## Tuning the band gap of NaF (rock salt) by biaxial strain in the (001) plane

At which biaxial strain in the (001) plane does the band gap of NaF (rock salt) come to 8.467 eV, within 0.009 eV? We answer this with calculations using HSE06@PBE in GPAW 26.7.0. The calculations start from structures that had already been relaxed with PBEsol. The settings available for the runs were -0.5, 0, +0.5 and +1 %, and no others.

The first run, at 0 %, gives 8.442 eV. This is too low, but a single point does not show the direction, so we make a second run at +0.5 %. The result is 8.392 eV. Wrong direction, so we switch to -0.5 % on the other side and get 8.486 eV. The search ends without a match. The target of 8.467 eV falls between the results for the neighbouring settings -0.5 % and 0 %, but both miss it by more than the tolerance. Of the two, -0.5 % comes closest with 8.486 eV, and a straight line between them meets the target at about -0.28 %.

Below is the full list of runs from this part of the work, in chronological order.

```
strain (%),band gap (eV)
0,8.442
0.5,8.392
-0.5,8.486
```